A search was made for the thickness of a film with (100) faces that brought the mean nearest-neighbour distance of ZrNi2Si2 (I4/mmm) to 2.337 Å, within 0.001 Å, using calculations with r2SCAN+rVV10 in the unnamed plane-wave code. No settings other than 5.6, 7.5, 9.3 and 11.2 Å could be used for the runs.

The initial setting was 5.6 Å, for which 2.327 Å was obtained. Since the first run already lay at an end of the range and fell below the target, the remaining choices lay on a single side. The search moved to 7.5 Å, where the result was 2.336 Å. The search was completed at 7.5 Å, where the value of 2.336 Å met the target.